Searching sheets that contain selenium for a given interlayer binding energy

Here 8 sheets that contain selenium are searched for an interlayer binding energy of 0.30 J/m², within 0.01 J/m². PBE+D3(BJ) runs in GPAW take them one after another.

The layer spacing of every candidate is known from earlier calculations and listed below.

| candidate | form | layer spacing (Å) |
|---|---|---|
| TiSe2 | turned 180°, Se over a deeper Se | 6.09 |
| TiTeSe | parallel, Se over Ti | 6.50 |
| WTeSe | parallel, Se over a hollow | 6.68 |
| ScSbTe2Se | parallel, Te over Se | 9.85 |
| HfSeS | parallel, S over S | 5.96 |
| Bi2Se3 | parallel, Se over Se | 10.54 |
| Ga2TeSe | turned 180°, Se over Ga | 8.16 |
| PtTeSe | parallel, Te over Te | 4.99 |

In earlier results on sheets that contain selenium, layer spacings and interlayer binding energies mostly move in opposite directions: a larger layer spacing, a lower interlayer binding energy. That guides the choice.

Starting with TiTeSe gives 0.48 J/m². The last result is above the target, so the search moves to a larger layer spacing. Ga2TeSe, with 8.16 Å, gives 0.30 J/m². The search ends here, after two runs. This crystal is the one sought.